VASP 6.6.1 calculations with r2SCAN guide the search. The target is a lattice parameter a of 3.64 Å for Hf4WSi5 (R-3m), within 0.01 Å. We vary the pressure. The runs exist for 0, 3, 6, 9 and 12 GPa, and for no other settings.

Run one uses 9 GPa and yields 3.66 Å. Here pressure usually shortens the lattice parameters. Our result is too high, so 12 GPa is the sensible next step. It yields 3.63 Å. This is close enough. We end the search here.